The density of WN (WC type) is to be brought to 15.811 g/cm³ (tolerance 0.030 g/cm³) by varying the biaxial strain in the (0001) plane. Each run uses r2SCAN in VASP 6.6.1. Runs can be set up at -1.2, 0, +1.2 and +2.4 %. Intermediate settings are not possible.

At 0 % the first run gives 16.023 g/cm³. With the value too high, +2.4 % is taken next, since stretching a crystal usually lowers its density. Obtained: 15.550 g/cm³.

A straight line through the last two runs reaches the target at about +1.1 %. Nearest available setting +1.2 %: 15.794 g/cm³. The target was 15.811 g/cm³, and this result is within tolerance. Done.